Worked example: choosing among crystals of space group I4_1/amd by density

Consider 12 crystals of space group I4_1/amd. Using PBE in VASP, we calculate the density candidate by candidate until one reaches 4.69 g/cm³ within 0.50 g/cm³. We begin with the mean atomic mass, already known for each candidate and collected in the table.

| candidate | mean atomic mass (u) |
|---|---|
| SnSe2 | 92.2 |
| Au | 197.0 |
| Sb | 121.8 |
| RuOs2 | 160.5 |
| Al2Co | 37.6 |
| TaN | 97.5 |
| ZnSnN2 | 53.0 |
| LaBe2 | 52.3 |
| BiTe2 | 154.7 |
| As2Se | 76.3 |
| Tl2Ge | 160.5 |
| Si2Ge | 42.9 |

Earlier results give a useful hint here. For crystals of space group I4_1/amd, a higher mean atomic mass mostly goes together with a higher density, so we can use the mean atomic mass of each candidate to guide the choice.

The first candidate is Au, and its density comes out as 16.60 g/cm³. Since the result is too high, we choose ZnSnN2, whose mean atomic mass of 53.0 u is lower. The calculation gives 7.50 g/cm³. We are above the target and therefore move to a lower mean atomic mass. For Al2Co, at 37.6 u, we find 4.07 g/cm³. A straight line through the last two results puts the target at a mean atomic mass of about 40.4 u. Of the candidates left, Si2Ge comes nearest with 42.9 u, and it gives 3.33 g/cm³. The step to Si2Ge went against the rule of thumb and away from the target. The mean atomic mass alone does not settle the matter, so we go on. We are below the target and therefore move to a higher mean atomic mass. For LaBe2, at 52.3 u, we find 4.49 g/cm³. The result meets the condition, so this is the crystal sought, found after five runs.